I looked for the pressure that brings the lattice parameter a of Al6CoCu4Ir (P2/m) to 4.862 Å, within 0.006 Å, using PBEsol in VASP 6.6.1 and trying one setting after another. The settings open to us are 0, 4, 8 and 12 GPa, and no other values can be run.

My starting point was 0 GPa, and the result there was 4.907 Å. The value so far was too high, and since pressure usually shortens the lattice parameters, the next setting had to lie on the side that corrects this. I chose 4 GPa, which gave 4.861 Å. Since this lies within the tolerance, the search was complete after two runs. Exactly 4.862 Å would lie at about 3.91 GPa, going by an interpolation between the runs.